### A crystal with a chosen ionisation energy from among films with (110) faces that contain oxygen

We seek, among 11 films with (110) faces that contain oxygen, a crystal with an ionisation energy of 7.694 eV to within 0.070 eV. Each candidate is calculated in turn with PBEsol, using VASP 6.6.1.

The mean nearest-neighbour distance of each candidate is already known from earlier calculations and is listed in the following table.

| candidate | crystal structure | film | mean nearest-neighbour distance (Å) |
|---|---|---|---|
| LuNbO4(110) | I4_1/amd | 7.6 Å | 1.9057 |
| ZrO2(110) | – | 7 Å, Zr at the surface | 1.9954 |
| Mg3Zn2O5(110) | I4/mmm | 8.5 Å | 2.1009 |
| NbBO4(110) | I4_1/amd | 4.4 Å | 1.5808 |
| In2Ge2O7(110) | C2/m | 10.5 Å | 1.8307 |
| BaWO4(110) | I4_1/amd | 8.5 Å | 1.9323 |
| CaV2O6(110) | C2/m | 6.8 Å | 1.7515 |
| LuVO4(110) | I4_1/amd | 9.9 Å | 1.7888 |
| Zr3Hf2O10(110) | – | 7 Å, Hf at the surface | 1.9820 |
| Si2N2O(110) | Cmc2_1 | 9.4 Å | 1.6558 |
| SiO2(110) | – | 9 Å, O at the surface | 1.7388 |

Earlier results for films with (110) faces that contain oxygen show that those with a larger mean nearest-neighbour distance mostly have a lower ionisation energy. This guides the choice among the candidates.

Taking In2Ge2O7(110) as the first candidate, we obtain an ionisation energy of 7.435 eV. This is too low, so a crystal with a smaller mean nearest-neighbour distance comes next: LuVO4(110), whose mean nearest-neighbour distance is 1.7888 Å. It gives 7.707 eV. The value lies within the tolerance, so this is the crystal the search was meant to find.